## Fermi velocity of TaC (rock salt) as a function of biaxial strain in the (001) plane

Target: Fermi velocity of TaC (rock salt) at 9.330 ×10⁵ m/s ± 0.020 ×10⁵ m/s. Variable: biaxial strain in the (001) plane. Method PBE, program GPAW 26.7.0. Runs are available only at -1.6, -0.8, 0, +0.8 and +1.6 %.

First run at 0 % gives 9.435 ×10⁵ m/s. Too high. One run does not show the direction, so a second run at +1.6 %: 9.212 ×10⁵ m/s.

From a linear fit to the last two runs, target near +0.75 %. Closest setting +0.8 % gives 9.323 ×10⁵ m/s. That meets the tolerance. No further runs needed.